This brief records a search among 13 crystals that contain cobalt for a Young's modulus of 183.3 GPa (tolerance 4.0 GPa). Each candidate is calculated in turn with MACE 0.3.16 at the MACE-MPA-0 level.

The table below lists the volume per atom of each candidate, taken from previous calculations.

| candidate | structure | volume per atom (Å³) |
|---|---|---|
| ZrVCo2Si2 | Pmn2_1 | 13.5 |
| HfCoSi | half-Heusler | 15.9 |
| CoNiPd2 | Pmm2 | 13.4 |
| FeCoPt | P3m1 | 13.2 |
| VCo2NiSi2 | P2_1/m | 11.5 |
| Hf12CoAgBi4 | P-62m | 21.9 |
| MgCoGeO4 | Imma | 10.8 |
| CoPdSiGe | Pm | 14.0 |
| TiCo | CsCl type | 13.3 |
| Co3PtSi3Ge | Pm | 13.0 |
| CoNiRu | P2_1/m | 12.1 |
| Co3Pd2 | R-3m | 13.0 |
| Co2Ag5Pd2Sn3 | P3m1 | 17.4 |

The selection is guided by a trend seen in earlier results for crystals that contain cobalt: those with a larger volume per atom tend to have a lower Young's modulus.

1. VCo2NiSi2 is calculated first. Its Young's modulus is 194.2 GPa.
2. The result is too high, so a crystal with a larger volume per atom is taken next: CoNiRu, with a volume per atom of 12.1 Å³. It gives 284.1 GPa.
3. The value for CoNiRu runs counter to the rule of thumb, moving away from the target. Volume per atom is therefore not the sole guide, and further candidates are considered. Since the value exceeds the target, the next candidate has a larger volume per atom. This is Co2Ag5Pd2Sn3 (17.4 Å³), which yields 41.6 GPa.
4. Drawing a straight line through the last two points gives a volume per atom of approximately 14.3 Å³. Among the candidates not yet calculated, CoPdSiGe (14.0 Å³) is nearest, and it gives 161.8 GPa.
5. A straight line through the last two results puts the target at a volume per atom of about 13.4 Å³. Of the remaining candidates, CoNiPd2 comes closest (13.4 Å³), and it gives 182.4 GPa.

This crystal therefore meets the requirement, and the search concludes after five runs.